# Screening crystals that contain lead by formation energy

Calculations with SevenNet-l3i5 in SevenNet are used to find which of 9 crystals that contain lead has a formation energy of −2.49 eV/atom, within 0.10 eV/atom. They are made for one candidate at a time. The following table gives, for each candidate, the volume per atom obtained in earlier calculations.

\begin{tabular}{lrr}
\hline
candidate & structure & volume per atom (Å³) \\
\hline
BaSr2Pb3O9 & P4/mmm & 16.1 \\
Pb5Se4S & Immm & 29.5 \\
Si5SnPbC5 & Pm & 14.8 \\
Zr2GePbO6 & P4/mmm & 14.6 \\
Hf2SnPbO6 & P4/mmm & 14.3 \\
HgSnPb4Te6 & P-3m1 & 34.0 \\
TiPbTeO2 & P4/mmm & 19.1 \\
CdPbF4 & P4/mmm & 15.8 \\
CdFeIrPb & P4mm & 17.9 \\
\hline
\end{tabular}

Among crystals that contain lead, a larger volume per atom has mostly gone together with a higher formation energy in earlier results, and the search makes use of this.

We begin with TiPbTeO2 and obtain −1.28 eV/atom. This is too high, so the next candidate should have a smaller volume per atom: Zr2GePbO6, with a volume per atom of 14.6 Å³. It gives −2.16 eV/atom. Since the value is too high, the next candidate is Hf2SnPbO6, with a smaller volume per atom of 14.3 Å³. Its result is −2.49 eV/atom. Since the result is within the tolerance, the search has found its crystal.